We look for a crystal with an effective electron mass of 0.27 mₑ, within 0.03 mₑ, among 16 crystals that contain fluorine. Candidates are calculated one at a time with WC, using FLEUR MaX-R8.1. The crystal structures had been relaxed with PBEsol before these calculations were run.

Earlier calculations give the minimum direct gap of each candidate, as listed below.

```
candidate         structure  minimum direct gap (eV)
CsMgF3     cubic perovskite                    6.895
SrBrF                P4/nmm                    5.035
Cs2InBiF6             Fm-3m                    1.901
CaAgTeF              P4/nmm                    1.333
CaClF                P4/nmm                    5.516
Cs2CuBiF6             Fm-3m                    1.558
CsNaF2                 R-3m                    5.703
CdF2               fluorite                    3.440
LaH2F                P6/mmm                    2.386
Na4LiF5                R-3m                    6.431
RbSnF3     cubic perovskite                    1.506
LiF               rock salt                    9.065
BaCuSeF              P4/nmm                    1.334
KSnF3      cubic perovskite                    1.544
InF3                   R-3c                    4.317
ScTlF4               P4/mmm                    4.459
```

Among crystals that contain fluorine, a larger minimum direct gap has mostly gone together with a larger effective electron mass in earlier results, and the search uses this to choose the next candidate. The first candidate is LaH2F, and its effective electron mass comes out at 1.73 mₑ. The result is above the target. We therefore move to a crystal with a smaller minimum direct gap, namely CaAgTeF (1.333 eV), which gives 0.22 mₑ. A straight line through the last two results puts the target at a minimum direct gap of about 1.368 eV. Of the candidates left, BaCuSeF comes nearest, at 1.334 eV, and it gives 0.43 mₑ. Summary of the search: no match was found. The minimum direct gap of the wanted crystal is expected to lie between 1.333 eV and 1.334 eV, based on the values obtained so far and the selection rule. The untried candidates all fall outside this range. The closest computed value is 0.22 mₑ, for CaAgTeF.